At which pressure does the lattice parameter c of Ti2GeC (P6_3/mmc) come to 12.84 Å? The tolerance is 0.01 Å. To answer this, I ran PBEsol calculations in the unnamed plane-wave code. The set of possible settings is 0, 3, 6, 9 and 12 GPa, and no others can be run.

The first calculation is at 0 GPa. The result is 12.88 Å.

So far the result is too high. Since pressure usually shortens the lattice parameters, the next setting should be 3 GPa. The run with 3 GPa gives 12.81 Å.

The target of 12.84 Å cannot be met with the available settings. It lies between the results of the neighbours 0 GPa and 3 GPa. Both results are outside the tolerance. The nearest is 3 GPa, at 12.81 Å. The target would be reached at about 1.7 GPa on a straight line between them.